**Sc3AlN4 (I4/mmm): setting the Young's modulus by biaxial strain in the (001) plane**

For Sc3AlN4 (I4/mmm), the biaxial strain in the (001) plane is varied until the Young's modulus reaches 387.3 GPa, within 2.0 GPa. Each value comes from PBEsol in Quantum ESPRESSO 7.5. Only the settings -1, -0.5, 0, +0.5 and +1 % are available for runs.

Starting at 0 %, the result is 397.6 GPa. Too high, but one run alone gives no direction. A second run at +1 % gives 379.2 GPa.

From a linear estimate the target lies at about +0.56 %. Running at the nearest setting, +0.5 %, yields 388.4 GPa. That meets the target of 387.3 GPa: at +0.5 %, the result is 388.4 GPa, after three runs.

For reference, the runs described above are listed here in order of execution.

| strain (%) | Young's modulus (GPa) |
|---|---|
| 0 | 397.6 |
| 1 | 379.2 |
| 0.5 | 388.4 |